For CaMgSi2Ge2 (R3m), the aim is a volume per atom of 20.84 Å³, within 0.02 Å³, and the quantity to be varied is the strain along [1-100] under uniaxial stress. The calculations were carried out at the PBEsol level in the unnamed code. Calculations are, however, available only at -4.5, -3, -1.5 and 0 %, so the answer must be drawn from these settings alone.

At 0 %, the calculation yields 20.97 Å³.

It is known that stretching a crystal usually gives it more volume. As the result obtained so far is too high, the search moves accordingly to -3 %, where the value is 20.70 Å³.

Taking the last two results to lie on a straight line gives an estimate of about -1.4 %, and the run is made at the nearest available setting, -1.5 %. It gives 20.83 Å³.

The result lies within the tolerance, so no further runs are needed.

The table that follows sets out all of these runs in the sequence in which they were performed.

| strain (%) | volume per atom (Å³) |
|---|---|
| 0 | 20.97 |
| -3 | 20.70 |
| -1.5 | 20.83 |